The task is to determine at which share of Sb replaced by As the lattice parameter a of GaAlSb2 (P-4m2) comes to 4.0874 Å within 0.0200 Å. Each run is a PET-MAD-S 1.6 calculation in UPET. The setting cannot be varied freely here, because results can be obtained at 0, 25, 50, 75 and 100 % and at no other values.

At 0 %, the starting point, the result is 4.3573 Å. The value from the first run, made at an extreme setting, is too high. Because no setting lies further out on that side, the search must turn toward the others, and the next run, with 25 %, gives 4.2686 Å. The straight line through the two latest runs meets the target at about 76 %. Taking the nearest available setting, 75 %, we find 4.1001 Å. The result lies within the tolerance, and the search for 4.0874 Å is complete after three runs.